Selecting from crystals of two elements by minimum direct gap

The minimum direct gap is to be 3.82 eV, within 0.10 eV, for one of 15 crystals of two elements. Candidates are calculated singly with revPBE, using FLEUR. Before these calculations, the structures were relaxed with r2SCAN. The candidates are listed below with their mean atomic mass, which is known beforehand.

```
candidate             mean atomic mass (u)
SrSe (rock salt)                     83.30
CuBr (zinc blende)                   71.72
GeTe (R3m)                          100.11
Rb2S (antifluorite)                  67.67
CuI (zinc blende)                    95.22
InP (zinc blende)                    72.90
LaCl3 (P6_3/m)                       61.31
SiO2 (rutile)                        20.03
PbSe (rock salt)                    143.09
HfO2 (rutile)                        70.16
LaBr3 (P6_3/m)                       94.66
CdTe (zinc blende)                  120.00
PbTe (rock salt)                    167.40
LaI3 (P6_3/m)                       129.90
Rb2Te (antifluorite)                 99.51
```

We are guided by earlier results for crystals of two elements: where the mean atomic mass is higher, the minimum direct gap is mostly smaller.

First, PbTe: 0.85 eV.

Below target, so the next candidate has a lower mean atomic mass. This is Rb2Te, at 99.51 u, giving 2.33 eV.

The linear estimate for the mean atomic mass is about 31.16 u. The nearest candidate left is SiO2 (20.03 u), giving 5.60 eV.

A linear estimate from the last two results gives a mean atomic mass of roughly 63.29 u. The closest remaining candidate is LaCl3, at 61.31 u, which gives 3.88 eV.

The result agrees with the target of 3.82 eV within the tolerance, so this is the crystal sought.